The task is to find which of 10 crystals of two elements has a refractive index of 2.7, within 0.1. The refractive index is calculated for one candidate at a time with PBE+D3(BJ) in VASP. Values of band gap for each candidate, from earlier calculations, are listed below.

| candidate | band gap (eV) |
|---|---|
| RbBr (CsCl type) | 4.1 |
| BeBr2 (Ibam) | 5.3 |
| RbCl (rock salt) | 5.0 |
| NaI (I4_1/amd) | 2.6 |
| MoS2 (P6_3/mmc) | 0.8 |
| ZrCl4 (P2/c) | 3.6 |
| ZnSe (wurtzite) | 1.3 |
| BiCl3 (C2/m) | 3.1 |
| TiCl4 (P2/c) | 2.4 |
| MgCl2 (Pmma) | 4.4 |

In earlier results for crystals of two elements, band gap and refractive index mostly change in opposite directions. Candidates are chosen accordingly. First run: RbBr, with a refractive index of 1.7. Too low. Moving to a smaller band gap, the next run is ZnSe (band gap 1.3 eV), with a result of 2.7. This meets the target of 2.7, so the search ends with this crystal after two runs.